## Choice of the biaxial strain in the (0001) plane for a prescribed maximum atomic spin moment of MnSb (NiAs type)

For MnSb (NiAs type), the biaxial strain in the (0001) plane required for a maximum atomic spin moment of 3.10 μB within 0.01 μB is located by successive PBE runs in GPAW. Calculations are available only at the following settings: -2, -1, 0, +1 and +2 %.

The search starts at 0 %, giving 3.15 μB. Too high. To determine the trend, a second run is made at -2 %, yielding 3.04 μB.

From a straight line through the last two runs, the target lies at about -0.9 %. The run at -1 %, the closest available setting, gives 3.10 μB. The target of 3.10 μB is thus reached within tolerance after three runs.